The target is a band gap of 4.4 eV, with a tolerance of 0.3 eV, and the candidates are 9 crystals that contain hydrogen. Their band gap is calculated individually with HSE06 in the unnamed code. The geometries on which these values rest were obtained by relaxation with PBE.

The candidates are listed below with their mean atomic mass, which is known beforehand.

```
candidate           mean atomic mass (u)
YHO (Fddd)                            35
InHO (Fddd)                           44
GaHO2 (Pnma)                          26
NaWH3O (P-1)                          38
LaHO (Fddd)                           52
Ba2CoH6O6 (P2_1/c)                    29
Sc2P3H3O9 (P6_3/m)                    19
Ag2HN (R3m)                           58
ScHO2 (Pnma)                          19
```

For crystals that contain hydrogen, previous calculations indicate that the band gap is mostly smaller where the mean atomic mass is higher. The candidates are selected on this basis.

The first calculation, for YHO, yields a band gap of 3.4 eV. The result falls short of the target. The next candidate is therefore Ba2CoH6O6, whose mean atomic mass is lower at 29 u. Its result is 4.6 eV. The result for Ba2CoH6O6, 4.6 eV, meets the target of 4.4 eV. The search ends after two runs.